For NiPt3Si2Ge2 (Pm), we want the biaxial strain in the (001) plane at which its mean nearest-neighbour distance equals 2.4293 Å within 0.0006 Å. Runs with PBE in CP2K settle this. Only the settings -4.5, -3, -1.5 and 0 % were available for the calculations.

Starting with -3 %, we get 2.4355 Å. The value so far is too high. Since stretching a crystal usually moves its atoms apart, the next setting should lie on the side that corrects this, so we try -4.5 %, which gives 2.4293 Å. With this result inside the tolerance, we can stop the search.